Selection from crystals that contain calcium by volume per atom

Among 11 crystals that contain calcium, a crystal with a volume per atom of 10.584 Å³ within 0.800 Å³ is sought. The candidates are calculated one after another with PBEsol in Quantum ESPRESSO. The following table gives the mean atomic mass of every candidate, which is known in advance.

```
candidate	mean atomic mass (u)
CaH12I2O6 (P321)	19.14
CaRhO3 (Cmcm)	38.20
CaRu2GeO6 (Fm-3m)	41.08
SrCa2AsN (P4/mmm)	51.34
CaMgCuO3 (Imm2)	29.32
Ca2SeS (P-4m2)	47.80
Ca3FeCu2O6 (P4/mmm)	33.26
CaMgTe2 (P3m1)	79.90
BaCaI2F2 (R3m)	78.20
CaZnO2 (I4_1/amd)	34.36
Ca6SiGeO2 (Imm2)	37.32
```

The choice of candidates was guided by earlier results for crystals that contain calcium, according to which those with a higher mean atomic mass mostly show a larger volume per atom.

1. For CaRu2GeO6, the first crystal calculated, the volume per atom comes out as 11.523 Å³.
2. The value is too high, and CaRhO3, having a lower mean atomic mass of 38.20 u, is therefore examined. It gives 10.961 Å³.

The candidate meeting the target is CaRhO3, with 10.961 Å³.